## Determination of the biaxial strain in the (001) plane at which NiBi2 (C2/m) attains a specified mean nearest-neighbour distance

For NiBi2 (C2/m), runs with SevenNet-0 in SevenNet were used to locate the biaxial strain in the (001) plane that gives a mean nearest-neighbour distance of 2.722 Å ± 0.001 Å. The search is restricted to the computed settings, namely -2.4, -1.6, -0.8 and 0 %.

A first calculation at -2.4 % gives 2.693 Å. As stretching a crystal usually moves its atoms apart, and the value obtained so far was too low, the search continued with -0.8 %. The result was 2.713 Å. A straight line through the last two runs reaches the target at about -0.08 %. The nearest available setting is 0 %, which gives 2.722 Å. The search therefore ends, having required three runs in total.